Determining the biaxial strain in the (0001) plane that yields a target in-plane stress in Nb2Cr2SiC3 (P3m1)

The aim is to determine the biaxial strain in the (0001) plane at which the in-plane stress of Nb2Cr2SiC3 (P3m1) reaches -3.864 GPa to within 0.400 GPa. The question is addressed through calculations with LDA in GPAW 26.7.0. Runs were possible at -1, -0.5, +0.5 and +1 % only, and the discussion below is confined to these settings.

The first calculation, at +0.5 %, gives 1.885 GPa. At -1 %, the calculation gives -3.972 GPa. This setting was selected because the preceding value was too high and because more stretching needs more tensile stress. The deviation from the target is within the tolerance. The search is accordingly complete after two runs. Interpolation between the calculated points indicates that exactly -3.864 GPa would correspond to a setting of about -0.972 %.